We used SIESTA with PBEsol to work out which strain along [110] under uniaxial stress gave ZnPtTeSe (P4/mmm) a Fermi velocity of 10.092 ×10⁵ m/s, allowing 0.002 ×10⁵ m/s either way. All the crystal structures had been relaxed beforehand with r2SCAN, and those were the structures the calculations used. Only the settings -2.4, -1.2, 0, +1.2 and +2.4 % are admissible for the calculations.

We started at -2.4 % and got 10.098 ×10⁵ m/s. That first run, at the outermost setting, gave a value that was too high. Nothing lay past it, so we went the other way to -1.2 %, and the result was 10.092 ×10⁵ m/s. That landed within the tolerance, which ended the search.